### Tuning the band gap of AlGaIn2N4 (Cm) by strain along [100] under uniaxial stress

The question addressed here is what strain along [100] under uniaxial stress gives AlGaIn2N4 (Cm) a band gap of 0.67 eV, allowing a deviation of 0.01 eV. It is answered by calculations with PBE in Quantum ESPRESSO. Calculations are available only at 0, +0.75, +1.5 and +2.25 %.

At 0 %, the initial calculation yields 0.74 eV. The value from the first run, taken at an end of the range, was too high. Since the search cannot go further in that direction, it proceeds to +0.75 %, where the value is 0.70 eV.

From a linear estimate based on the last two runs, about +1.31 % is expected to give the target. The calculation is therefore run at +1.5 % and returns 0.67 eV. This value meets the target within the tolerance, and the search is therefore complete.